## Finding a crystal with a given density among crystals of space group Fm-3m

Among 11 crystals of space group Fm-3m, we look for a density of 3.2 g/cm³ with a tolerance of 0.2 g/cm³. The density of each candidate is calculated with PBE in VASP 6.6.1, one at a time. The mean atomic mass is known for all candidates and is given below.

| candidate | mean atomic mass (u) |
|---|---|
| ZnSb3 | 108 |
| MnGa3 | 66 |
| CuH3 | 17 |
| LiGe6As8 | 69 |
| Ti3PO6 | 27 |
| ScInF6 | 34 |
| Li7S | 10 |
| Zn2PtF6 | 49 |
| ZrTlF6 | 51 |
| Sc3Te | 66 |
| Li3Dy | 46 |

For crystals of space group Fm-3m, earlier results give a useful rule: when the mean atomic mass is higher, the density is mostly higher too. The choice below follows this rule.

Candidate 1 is ZnSb3, with a calculated density of 7.1 g/cm³.

The result is above the target. The next choice is a crystal with a lower mean atomic mass: Li3Dy, at 46 u. It gives 3.3 g/cm³.

This crystal meets the target of 3.2 g/cm³ within the tolerance. The search ends here, after two runs.